### Screening films that contain boron for a target ionisation energy

Among 12 films that contain boron, we look for one whose ionisation energy lies within 0.03 eV of 5.47 eV. The calculations use VASP at the PBE level, one candidate at a time.

The band gap of each candidate is known from earlier calculations and is listed below.

```
candidate          crystal structure                    film  band gap (eV)
AlBPN(11-20)                    P3m1                   4.8 Å            1.4
B3SbP2(11-20)                   P3m1                   6.8 Å            0.3
Al3B3SbN5(11-20)                   –  9 Å, Sb at the surface            1.1
Ga3B2N5(110)                       –   8 Å, B at the surface            1.0
Al2BAs3(11-20)                  P3m1                   3.8 Å            1.6
In2B2P3N(11-20)                    –   7 Å, N at the surface            0.8
Al2B5N7(110)                       –  9 Å, Al at the surface            0.2
Ga2BAs3(100)                    Imm2                   7.6 Å            0.6
Al5B5As8P2(11-20)                  –   9 Å, P at the surface            0.4
BSb(110)                 zinc blende                   3.7 Å            0.7
AlInBAs3(11-20)                 P3m1                   3.9 Å            1.5
In2B2AsP3(11-20)                   –  7 Å, As at the surface            0.5
```

The search draws on a trend seen in earlier results for films that contain boron, where a larger band gap mostly comes with a higher ionisation energy.

The search starts with B3SbP2(11-20). Its ionisation energy comes out at 5.05 eV.

As the value falls short of the target, a crystal with a larger band gap is chosen next. This is Ga2BAs3(100), at 0.6 eV, and the result is 4.91 eV.

Unexpectedly, Ga2BAs3(100) moves the result away from the target, indicating that more than the band gap is at work. Further candidates are therefore calculated. Since the value is too low, In2B2P3N(11-20) is tried next because of its larger band gap of 0.8 eV. Its result is 4.60 eV.

Against the rule of thumb, In2B2P3N(11-20) takes the value further from the target. Clearly the band gap is not all that matters, and the search goes on. Since the value is too low, AlBPN(11-20) is tried next because of its larger band gap of 1.4 eV. Its result is 5.41 eV.

The last two results, joined by a straight line, indicate a band gap of around 1.4 eV. The closest candidate still available is AlInBAs3(11-20) (1.5 eV). Its result is 5.41 eV.

The result lies below the target. We therefore move to a larger band gap and try Al2BAs3(11-20) (1.6 eV), which gives 5.47 eV.

With this result inside the tolerance, the crystal sought has been found.